The question here is at which share of Nb replaced by Ta the maximum zone-centre vibration frequency of Nb (bcc) reaches 189 cm⁻¹, within 3 cm⁻¹, and we answer it with PET-OMAD-S calculations in UPET. Runs are only possible at the following settings: 0, 25, 50, 75 and 100 %.

Starting from 100 %, the result is 167 cm⁻¹.

The first run used the setting at the very end of the range, and its result came out too low. That leaves only the settings on one side of it, so the next run used 75 %, which gave 183 cm⁻¹.

The direction is right but the step was too small. Going further to 25 % gives 206 cm⁻¹.

The target falls between the values at 25 % and 75 %. A run at 50 %, in between, yields 196 cm⁻¹.

The search ends without a setting that meets the tolerance. The target of 189 cm⁻¹ lies between the results for the neighbouring settings 50 % and 75 %, but neither comes close enough. The nearer of the two is 75 %, with 183 cm⁻¹, and a straight line between the two results reaches the target at about 63 %.

Here is the full list of runs from this page, kept in the order we ran them.

| share replaced (%) | max. vibration at Γ (cm⁻¹) |
|---|---|
| 100 | 167 |
| 75 | 183 |
| 25 | 206 |
| 50 | 196 |